**Tuning the density of Ti3Nb2VN6 (Amm2) by biaxial strain in the (001) plane**

Objective: find the biaxial strain in the (001) plane at which the density of Ti3Nb2VN6 (Amm2) reaches 6.372 g/cm³ within 0.020 g/cm³. Each run is a PET-OMat-S calculation in UPET. Runs are available only at the following settings: -1.5, 0, +1.5 and +3 %.

Starting at 0 %, the result is 6.493 g/cm³.

Because stretching a crystal usually lowers its density, and the value obtained so far is too high, the search moves to +3 %. This run gives 6.225 g/cm³.

Assuming a linear dependence between the last two runs gives +1.4 %. The closest setting available, +1.5 %, yields 6.358 g/cm³.

This is within the tolerance, and the search ends.